A target band gap among films that contain aluminium

The target is a band gap of 4.824 eV with a tolerance of 0.200 eV, among 12 films that contain aluminium. Calculations use PBE in Quantum ESPRESSO, one candidate at a time. Earlier calculations give the mean nearest-neighbour distance of each candidate:

| candidate | crystal structure | film | mean nearest-neighbour distance (Å) |
|---|---|---|---|
| Zr3Al(111) | Cu3Au type | 10.1 Å | 3.0127 |
| CaAl2Ge2(10-11) | P-3m1 | 13.0 Å | 2.6258 |
| AlN(10-10) | wurtzite | 13.6 Å | 1.8608 |
| AlInHgO4(11-20) | R3m | 5.0 Å | 1.8771 |
| YSc2AlN4(010) | C2/m | 6.4 Å | 2.0069 |
| AlInCdO4(11-20) | R3m | 5.0 Å | 1.9555 |
| InAlN2(100) | Pna2_1 | 5.8 Å | 1.8788 |
| SrZrAl2Ge2(010) | Imm2 | 6.4 Å | 2.6611 |
| LaAl4(100) | I4/mmm | 6.5 Å | 2.7889 |
| KAlBrF3(100) | – | 7 Å, Br at the surface | 1.9992 |
| Ti5Al3Co2(110) | – | 10 Å, Co at the surface | 2.6142 |
| Al2O3(0001) | R-3c | 17.5 Å | 1.8416 |

Earlier calculations on films that contain aluminium show mean nearest-neighbour distances and band gaps mostly moving in opposite directions: a larger mean nearest-neighbour distance tends to come with a smaller band gap. The search relies on this.

For CaAl2Ge2(10-11), the first candidate, the calculated band gap is 0.000 eV. The last result is below the target, so Al2O3(0001) follows, whose mean nearest-neighbour distance of 1.8416 Å is smaller. It yields 4.767 eV. This crystal is the one that was looked for, so the search ends after two runs.